**Target strain normal to the plane of GaRu (CsCl type): search over biaxial strain in the (001) plane**

At which biaxial strain in the (001) plane does the strain normal to the plane of GaRu (CsCl type) reach 0.68 %, within 0.20 %? This is determined by calculations with SCAN in VASP. No settings other than -1.5, -0.75, +0.75 and +1.5 % were considered in the calculations.

First, a run at +0.75 % is performed, giving -0.85 %. The next run used -1.5 %, which gave 1.53 %. This setting was chosen on the side indicated by physics, since a crystal that is stretched in a plane usually gets thinner across it and the preceding value was too low.

By a linear estimate from the last two runs, the target lies at about -0.70 %. The run is made at the nearest available setting, -0.75 %, and gives 0.75 %. The target is met: -0.75 % gives 0.75 %, after three runs in total.